The target is an electron affinity of 3.864 eV for CdI2 (single layer), within 0.006 eV. The setting to vary is the biaxial strain in its plane. Each run uses PBEsol in GPAW. The search is limited to the settings 0, +1, +2 and +4 %.

We start at 0 %. The result is 3.831 eV. An extreme setting was tried first. The value there is too low. Only one direction is left open. Setting +1 % is run next. It yields 3.861 eV. That lies within the tolerance. The search took two runs.